Tuning the volume per atom of WMoS4 (Cm) by biaxial strain in the (100) plane

At what biaxial strain in the (100) plane is the volume per atom of WMoS4 (Cm) equal to 16.95 Å³, within 0.05 Å³? PBE+D3(BJ) calculations in VASP 6.6.1 give the answer. The available settings are -3.6, -2.4, -1.2 and 0 %, and no others can be run.

At 0 % the result is 17.27 Å³.

-1.2 % comes next, because stretching a crystal usually gives it more volume and the value so far is too high. It gives 16.97 Å³. The result lies within the tolerance, so no further run is needed.